### Target band gap among crystals of three elements

The aim is to find, among 12 crystals of three elements, one with a band gap of 2.91 eV (tolerance 0.10 eV). Candidates are calculated one by one using LDA in GPAW. The crystal structures had been relaxed beforehand with PBEsol, not with the method used for these calculations. The candidates and their previously known mean atomic mass are listed here.

```
candidate  structure  mean atomic mass (u)
AlGaO3            Pm                 28.94
CuSbS2          Pnma                 62.36
Sc2InN3         Pmmm                 41.13
TaNbCr4        F-43m                 80.31
Sc2InN3        P-3m1                 41.13
CaLiIn2        F-43m                 69.16
Sc3InO6           Cm                 34.57
Zr2HfC3         Immm                 66.16
CdGeP2         I-42d                 61.75
BaCdSn2         Amm2                121.79
CaPd2As2      I4/mmm                 80.55
K3NaF4         Pm-3m                 27.03
```

Among crystals of three elements, a higher mean atomic mass has mostly gone with a smaller band gap in earlier results. The search used this as a guide. The search begins with Zr2HfC3, whose band gap comes out at 0.00 eV. To bring the value up, a candidate with a lower mean atomic mass is needed. K3NaF4, whose mean atomic mass is 27.03 u, gives 5.51 eV. With the result too high, the next choice is CuSbS2, which has a higher mean atomic mass (62.36 u). The calculation gives 0.56 eV. The value is below the target, so AlGaO3 is chosen for its lower mean atomic mass of 28.94 u. Its result is 2.80 eV. The search ended without a match. On the results gathered and the rule that guided the search, the wanted crystal should have a mean atomic mass between 27.03 u and 28.94 u, but none of the untried candidates falls in that range. The closest result was that of AlGaO3, at 2.80 eV.